The question is at which pressure the density of La2NiSnO6 (P4/mmm) reaches 7.404 g/cm³, within 0.010 g/cm³. I answered it with r2SCAN calculations in VASP 6.6.1. You can't pick an arbitrary value here. Runs are possible only at 0, 1.5, 3, 4.5 and 6 GPa.

Starting at 0 GPa, the run gives 7.173 g/cm³.

The value so far is too low. Since pressure raises the density, the next setting to try is 3 GPa, and that gives 7.292 g/cm³.

A linear estimate from the last two runs says about 5.8 GPa. So the next run is at 6 GPa, the nearest available, giving 7.404 g/cm³.

That is within the tolerance, so the search stops here.